Runs with PBE in GPAW 26.7.0 are used to find the biaxial strain in the (100) plane at which In2CuAg3Sn2 (Pm) reaches a volume per atom of 21.65 Å³. A deviation of up to 0.02 Å³ is accepted. Calculations are available only at 0, +0.8, +1.6 and +2.4 %.

At 0 %, the first run gives 21.43 Å³. A result that is too low calls for a change of setting. The change is chosen because stretching a crystal usually gives it more volume. +1.6 % is taken next. It yields 21.66 Å³. The tolerance is met. The search took two runs in total.